Finding the biaxial strain in the (0001) plane at which AlGaO3 (R-3) reaches a wanted band gap

Question: for which biaxial strain in the (0001) plane is the band gap of AlGaO3 (R-3) equal to 5.352 eV, within 0.030 eV? I settle it with calculations at the mBJ level in VASP. I took the crystal structures from earlier relaxations with PBE. The settings available to me are -1.6, -0.8, 0, +0.8 and +1.6 %, and nothing in between.

My first calculation is at 0 %, and the result is 5.665 eV. The value is above the target. To learn which direction lowers it, I run a second point at +0.8 % and get 5.513 eV. The straight line through the last two runs crosses the target at about +1.65 %. I therefore calculate at +1.6 %, the nearest setting, which yields 5.344 eV. I am now within the tolerance of the target and stop after three runs.

The following table gathers the runs in sequence, from the first to the last.

```
strain (%),band gap (eV)
0,5.665
0.8,5.513
1.6,5.344
```